Which of the 10 films with (110) faces reaches a maximum atomic spin moment of 1.53 μB, within 0.06 μB? We answer this by calculating candidates one at a time with PBE in FLEUR.

For each candidate, the density of states near the Fermi level is known from previous calculations, as listed below.

| candidate | crystal structure | film | DOS within 0.2 eV of the Fermi level (states/eV per atom) |
|---|---|---|---|
| CoPt(110) | P4/mmm | 3.8 Å | 1.42 |
| CoRu2Sn(110) | Heusler | 8.8 Å | 1.61 |
| Fe2CoNi(110) | Pmmm | 8.2 Å | 1.17 |
| Fe2NiCu(110) | P4/mmm | 7.1 Å | 0.82 |
| CoNiPt2(110) | Pmmm | 8.7 Å | 1.25 |
| VCo2Sn(110) | Heusler | 4.3 Å | 1.34 |
| Hf2Fe3Co5(110) | – | 10 Å, Hf at the surface | 0.64 |
| ZnFeNi2(110) | – | 8 Å, Fe at the surface | 0.69 |
| AlFe2Sn(110) | – | 8 Å, Sn at the surface | 0.99 |
| TiAlFe2(110) | – | 8 Å, Ti at the surface | 1.10 |

For films with (110) faces, previous results suggest that the density of states near the Fermi level and the maximum atomic spin moment tend to move in opposite directions: a higher density of states near the Fermi level mostly means a smaller maximum atomic spin moment. The search makes use of this.

The first candidate is VCo2Sn(110), and its maximum atomic spin moment comes out as 0.00 μB. Since the value is too low, we picked Fe2NiCu(110), which has a lower density of states near the Fermi level of 0.82 states/eV per atom. The result is 2.93 μB. From a linear estimate through the last two points, the target corresponds to a density of states near the Fermi level near 1.07 states/eV per atom. The closest candidate left is TiAlFe2(110), at 1.10 states/eV per atom, which yields 1.50 μB. With this value inside the tolerance, the search is complete and this crystal is the answer.